For NbWAsP3 (Cm), the question was at which biaxial strain in the (001) plane its density of states near the Fermi level would equal 0.44 states/eV per atom, within 0.01 states/eV per atom. It was answered with PBEsol calculations run in VASP. No runs were possible at settings other than -1.2, 0, +1.2 and +2.4 %.

The search began at 0 %, which gave 0.40 states/eV per atom.
The value was below the target. With only one run the direction was unknown, so a second run followed at +2.4 %, giving 0.46 states/eV per atom.
From the last two runs, a linear estimate placed the target near +1.6 %. The closest setting that could be used was +1.2 %, where the value was 0.44 states/eV per atom.
Since this lay within the tolerance, the search was complete.